## Selection of a crystal by transverse speed of sound from crystals that contain aluminium

A transverse speed of sound of 3.26 km/s, to within 0.07 km/s, is the aim of a search among 16 crystals that contain aluminium. Candidates are calculated one at a time with PBE in VASP.

The table below lists the volume per atom of the candidates as known from earlier calculations.

| candidate | structure | volume per atom (Å³) |
|---|---|---|
| Al2FeCo | Heusler | 11.68 |
| BaTiAl2O6 | R-3 | 13.87 |
| Ca4Al6SO12 | I-43m | 16.36 |
| Al4As3P | P-43m | 22.83 |
| Al4AsP3 | R3m | 21.50 |
| Al2TlP3 | I-4m2 | 23.05 |
| ScAlN2 | R3m | 12.65 |
| Al3Rh2Ir | P-3m1 | 13.59 |
| Al5As3P2 | R3m | 22.43 |
| Sc3AlGa2N6 | C2/m | 10.44 |
| AlInAsP | Pmm2 | 24.84 |
| AlGa2SbAs2 | P3m1 | 25.77 |
| Al3Rh | Cu3Au type | 14.54 |
| Al5GaAs4P2 | Cm | 22.63 |
| Al2Ga4As3P3 | P3m1 | 22.23 |
| AlGaIn2As4 | P-42m | 26.46 |

For crystals that contain aluminium, a larger volume per atom has mostly been found together with a lower transverse speed of sound. The next candidate is chosen on this basis.

A transverse speed of sound of 2.69 km/s is obtained for the first candidate, AlGa2SbAs2. The value lies below the target. The next candidate, Al4AsP3, has a smaller volume per atom (21.50 Å³) and yields 4.12 km/s. With a straight line through the last two results, the target is placed at a volume per atom of about 24.07 Å³. Of the candidates left, AlInAsP is nearest, at 24.84 Å³, and the result is 2.90 km/s. From a linear estimate through the last two results, the target corresponds to a volume per atom of about 23.85 Å³. The closest remaining candidate is Al2TlP3, with 23.05 Å³, which yields 3.00 km/s. The result falls short of the target, and a candidate with a smaller volume per atom is therefore chosen, namely Al2Ga4As3P3 (22.23 Å³). It yields 3.29 km/s. This crystal is therefore the one sought, and the search is ended.